**Finding the share of As replaced by P at which Ga3In3SbAs5 (Pm) reaches a target lattice parameter a**

To find the share of As replaced by P at which the lattice parameter a of Ga3In3SbAs5 (Pm) is 7.3819 Å, within 0.0100 Å, I ran a series of calculations with PET-OMat-S in UPET. I should add that I can only run the calculations at 0, 20, 60, 80 and 100 % and at nothing in between.

At 0 %, the first calculation came out at 7.4302 Å. Since the starting run sat at the extreme end of the range and its result was already too high, the search could only move the other way. I tried 20 % next and got 7.3826 Å. Since this lies within the tolerance, the search was complete after two runs.